Which of 12 crystals that contain germanium has a maximum atomic spin moment of 2.9 μB, within 0.1 μB? To answer this, the maximum atomic spin moment is computed with PBEsol, using VASP, for one candidate at a time. The following table summarizes the mean nearest-neighbour distance of the candidates, as obtained in earlier calculations.

\begin{tabular}{lrr}
\hline
candidate & structure & mean nearest-neighbour distance (Å) \\
\hline
MnAgGe & I4/mmm & 2.49 \\
MnNiPtGe & F-43m & 2.59 \\
AlFe6Ge2 & P-62m & 2.43 \\
CoMoGe & P-62m & 2.41 \\
Co4Si3Ge & Amm2 & 2.33 \\
Co6Ni2Si3Ge & Pm & 2.30 \\
Cu2GeSnO6 & R3 & 1.95 \\
MnCoGe & P6\_3/mmc & 2.39 \\
Co4GeSn & Pmc2\_1 & 2.41 \\
MnRu2Ge & Heusler & 2.57 \\
Fe2GeN4 & spinel & 1.88 \\
Fe6CoGe & P4/mmm & 2.43 \\
\hline
\end{tabular}

In earlier results for crystals that contain germanium, those with a larger mean nearest-neighbour distance mostly had a larger maximum atomic spin moment. The search relies on this trend when choosing candidates.

The search begins with Cu2GeSnO6, and the calculation gives 0.6 μB. This is too low, so the next candidate should have a larger mean nearest-neighbour distance: CoMoGe, with 2.41 Å. It gives 0.7 μB. The value falls short of the target. The next choice is MnNiPtGe, which has a larger mean nearest-neighbour distance of 2.59 Å, and the calculation gives 3.5 μB. Drawing a straight line through the two most recent results points to a mean nearest-neighbour distance near 2.55 Å. Among the crystals left, MnRu2Ge, at 2.57 Å, is nearest, and its result is 2.9 μB. This is close enough to the target of 2.9 μB, and the search among the crystals ends here.